Target: a volume per atom of 11.28 Å³ for Si8GeC7 (Pm), within 0.01 Å³. Variable: strain along [010] under uniaxial stress. Method: PET-OMAD-S in UPET. The available settings are limited to -1.5, -0.75, 0, +0.75 and +1.5 %.

First run, at 0 %: 11.39 Å³. The result so far is too high, and stretching a crystal usually gives it more volume. This points to -0.75 %, which gives 11.33 Å³. By a linear estimate the target lies at about -1.38 %. The next run is at the nearest available setting, -1.5 %: 11.28 Å³. This meets the target of 11.28 Å³ within tolerance, so no further runs are needed.